# Matching a target transverse speed of sound within a set of crystals of three elements

Which of 11 crystals of three elements has a transverse speed of sound of 3.47 km/s, within 0.08 km/s? Candidates are calculated one after another with PET-MAD-S 1.6, run in UPET.

Known mean nearest-neighbour distance of the candidates, from previous calculations:

```
candidate	mean nearest-neighbour distance (Å)
Nb6CN5 (P2/m)	2.1767
AlAuSn2 (P-3m1)	2.7649
TiCuRu2 (P4/mmm)	2.6066
LiGaS2 (I-42d)	2.3207
TaNb3W4 (Cmmm)	2.7508
Hg5Te4Se (I-4)	2.7713
Cu2AgPt (I4/mmm)	2.6522
W2SiGe (P-6m2)	2.5160
KCaI3 (P4/mbm)	3.2251
Ti2Al3C4 (P6_3/mmc)	2.0424
ZrPtGe2 (Pmn2_1)	2.5767
```

Earlier results for crystals of three elements show that those with a larger mean nearest-neighbour distance mostly have a lower transverse speed of sound. This was used to guide the choice. A first calculation, for AlAuSn2, gives 1.65 km/s. Since the last value falls short of the target, a candidate with a smaller mean nearest-neighbour distance is chosen. LiGaS2 (2.3207 Å) gives 2.84 km/s. Linear estimate: a mean nearest-neighbour distance of about 2.0855 Å. Nearest remaining candidate: Ti2Al3C4, at 2.0424 Å. Result: 6.14 km/s. A straight line through the last two points meets the target at a mean nearest-neighbour distance of about 2.2676 Å. Nb6CN5 is taken as nearest, at 2.1767 Å, and gives 3.44 km/s. With this, a crystal matching the target of 3.47 km/s is identified. The search ends here.